## Matching a wanted Fermi velocity within crystals that contain fluorine

Which of 9 crystals that contain fluorine has a Fermi velocity of 2.45 ×10⁵ m/s, within 0.08 ×10⁵ m/s? The Fermi velocity is calculated for one candidate at a time with optB88-vdW in CP2K.

Known from earlier work, the mean nearest-neighbour distance of each candidate is shown below.

```
candidate        mean nearest-neighbour distance (Å)
ZrF (R-3m)                                      2.29
KCuF2 (P4/mmm)                                  2.47
CuAgF2 (P4/mmm)                                 2.40
AlAgNF (P3m1)                                   1.97
InAgNF (P3m1)                                   2.21
NaCuF2 (P4/mmm)                                 2.29
NaHgF2 (R-3m)                                   2.28
AuF (rock salt)                                 2.51
AgF (rock salt)                                 2.49
```

Previous work on crystals that contain fluorine shows that their mean nearest-neighbour distances and Fermi velocities mostly move in opposite directions, which guides the selection.

1. The first candidate is InAgNF, with a Fermi velocity of 3.50 ×10⁵ m/s.
2. Too high. The next candidate should have a larger mean nearest-neighbour distance, so we take CuAgF2 (2.40 Å). Its result is 1.72 ×10⁵ m/s.
3. To raise the result, we choose NaHgF2, whose mean nearest-neighbour distance of 2.28 Å is smaller. The calculation gives 4.06 ×10⁵ m/s.
4. This is too high, so a crystal with a larger mean nearest-neighbour distance is next: ZrF, with 2.29 Å. It gives 2.40 ×10⁵ m/s.

The search stops here, since this crystal meets the requirement. It took four runs.